### Matching a wanted band gap among films that contain zinc

The question is which of 15 films that contain zinc has a band gap of 2.792 eV, within 0.100 eV. The band gap is calculated with PBEsol in GPAW 26.7.0, for one candidate at a time.

Earlier calculations give the mean nearest-neighbour distance for every candidate. They are listed below.

| candidate | crystal structure | film | mean nearest-neighbour distance (Å) |
|---|---|---|---|
| ZnCu2(001) | Cmcm | 7.4 Å | 2.5185 |
| ZnCd2S3(100) | C2 | 12.0 Å | 2.3603 |
| Zn2C(001) | P4_2/mnm | 6.6 Å | 1.9419 |
| Sc2ZnAl(110) | Heusler | 4.7 Å | 2.8321 |
| MnZn2Au(110) | P4/mmm | 7.8 Å | 2.6282 |
| MgZn4S5(100) | I-4 | 17.1 Å | 2.2759 |
| TiZnO3(0001) | R-3 | 4.6 Å | 1.8799 |
| MgZn2S3(11-20) | P3m1 | 3.9 Å | 2.2517 |
| TiZn3(111) | Cu3Au type | 6.7 Å | 2.6805 |
| ZnCd3Se3S(010) | Cm | 6.2 Å | 2.4595 |
| ZnSnTeC(11-20) | R3m | 5.6 Å | 2.1164 |
| CaZnF4(001) | I4_1/a | 8.2 Å | 1.9750 |
| BaZn2Sn2(100) | P4/nmm | 7.1 Å | 2.8805 |
| HgZnTe2(11-20) | R3m | 4.4 Å | 2.6103 |
| BaZnAsF(100) | P4/nmm | 4.2 Å | 2.4937 |

Earlier results for films that contain zinc show that those with a larger mean nearest-neighbour distance mostly have a smaller band gap. This guides the choice.

The search starts with Zn2C(001). It gives 0.000 eV. This lies below the target. A crystal with a smaller mean nearest-neighbour distance is tried next: TiZnO3(0001), at 1.8799 Å. The result is 2.767 eV. This crystal is the one sought. The search took two runs.